This search looks for the thickness of a film with (10-10) faces that brings the surface energy of AlN (wurtzite) to 2.164 J/m². A deviation of up to 0.002 J/m² is accepted. All runs use PBE in CP2K. Only the settings 5.4, 8.1, 10.8 and 13.6 Å were available for the runs.

At 8.1 Å, the calculation yields 2.137 J/m². The value falls short of the target. A second run at 13.6 Å is needed to find the direction. It yields 2.163 J/m². This value meets the target of 2.164 J/m² within the tolerance. The search is complete.